At which biaxial strain in the (001) plane does the volume per atom of MnSi (P2_13) come to 11.165 Å³, within 0.010 Å³? The question is addressed by calculations with PBEsol, carried out in Quantum ESPRESSO. Calculations are available only at -0.5, 0, +0.5 and +1 %, so the question can be answered only for these settings.

For the first run, at +1 %, the value obtained is 11.333 Å³. It is known that stretching a crystal usually gives it more volume. With the current value too high, the search therefore continues at 0 %, where the result is 11.170 Å³. This lies within the tolerance, and the search ends.